On the biaxial strain in the (001) plane at which FeGe2 (I4/mcm) attains a set strain normal to the plane

Sought: the biaxial strain in the (001) plane at which the strain normal to the plane of FeGe2 (I4/mcm) reaches 0.483 %, within 0.100 %. This is answered by calculations with PBEsol in GPAW. Only the settings -2, -1, +1 and +2 % can be used for runs.

First, +1 % is tried, giving -0.475 %. The value so far is too low. Since a crystal that is stretched in a plane usually gets thinner across it, -1 % was run next. It gave 0.541 %. This is close enough to the target. The search was completed in two runs. Interpolation between runs puts exactly 0.483 % at about -0.89 %.